## Search among crystals of two elements for a wanted density

This search went through 9 crystals of two elements to find one with a density of 5.1 g/cm³, within 0.4 g/cm³, with the density obtained for each candidate in turn from RPBE calculations in VASP. The table below gives the mean atomic mass of every candidate, which was known beforehand.

| candidate | mean atomic mass (u) |
|---|---|
| BAs (zinc blende) | 43 |
| BeTe (zinc blende) | 68 |
| WC (Cmmm) | 98 |
| Ti3Al (Fm-3m) | 43 |
| TaN (rock salt) | 97 |
| BaSn5 (P6/mmm) | 122 |
| Nb2N (P-3m1) | 67 |
| NaCl (CsCl type) | 29 |
| TiO2 (I4_1/amd) | 27 |

Earlier results for crystals of two elements showed that those with a higher mean atomic mass mostly had a higher density, and this guided the choice of candidates.

We started with WC, which gave 13.5 g/cm³.

Since the value was too high, the next candidate had a lower mean atomic mass. This was NaCl, with a mean atomic mass of 29 u, and it gave 2.1 g/cm³.

Because the last result was too low, BAs, with a higher mean atomic mass of 43 u, was calculated next and gave 5.0 g/cm³.

This crystal met the requirement, and no further candidates were checked.